**On the choice of biaxial strain in the (001) plane that gives GeSn3 (P-4m2) a desired density**

This section follows a search for the biaxial strain in the (001) plane that gives GeSn3 (P-4m2) a density of 5.281 g/cm³, within 0.009 g/cm³, the density being calculated with PBE in SIESTA 5.4.2. The search is confined to the settings -2.4, -1.6, -0.8 and 0 %, since these are the only ones at which a run can be made.

The search opens with a run at 0 %, which gives 5.254 g/cm³. It is known that stretching a crystal usually lowers its density. With the current value too low, this fixes the side on which the search must continue, and the run with -1.6 % returned 5.347 g/cm³.

Drawing a straight line through the last two points, one expects the target near -0.46 %. The run at -0.8 %, the nearest setting to this, yields 5.300 g/cm³. Although the results for -0.8 % and 0 %, which are neighbours among the available settings, bracket 5.281 g/cm³, neither falls within the tolerance, and the search closes without success. The closer result belongs to -0.8 %, at 5.300 g/cm³, and a linear interpolation places the target at roughly -0.47 %.